Goal: find the share of Zn replaced by Mg at which the mean nearest-neighbour distance of ZnSe (wurtzite) reaches 2.505 Å, within 0.005 Å. Calculated with PBE+D3 in SIESTA 5.4.2. Settings are limited to 0, 25, 50, 75 and 100 %. Other values cannot be run.

Started at 75 %. Result: 2.529 Å.

Too high. One run does not show which way to go. Second run at 50 %: 2.504 Å.

That is within the tolerance. We stop here.